Finding the wanted band gap among crystals of space group Cmmm

The question is which of 8 crystals of space group Cmmm has a band gap of 1.857 eV, within 0.070 eV. I calculate the band gap with optB88-vdW in SIESTA, one candidate at a time.

For each candidate, the mean atomic mass is already known. The table gives it.

| candidate | mean atomic mass (u) |
|---|---|
| IrRuO4 | 59.5 |
| Zn2SnO4 | 44.8 |
| CuBiH4 | 46.1 |
| Sc2AlInN4 | 36.0 |
| TiMo | 71.9 |
| KTa2AgS6 | 70.1 |
| MnFe3 | 55.6 |
| ScTaO4 | 48.3 |

I let earlier results for crystals of space group Cmmm guide the choice. In those, the band gap is mostly smaller where the mean atomic mass is higher.

The first candidate is TiMo, with a band gap of 0.000 eV. Too low, so I move to a lower mean atomic mass. ScTaO4 has 48.3 u and comes out at 2.421 eV. Going by a straight line through the last two results, the target lies near a mean atomic mass of 53.8 u. The closest remaining candidate is MnFe3, at 55.6 u, which gives 0.000 eV. After three runs, the search ends without a match. The results so far and the rule behind the search point to a crystal with a mean atomic mass between 48.3 u and 55.6 u, but none of the untried candidates lies in that range. The closest value comes from ScTaO4, at 2.421 eV.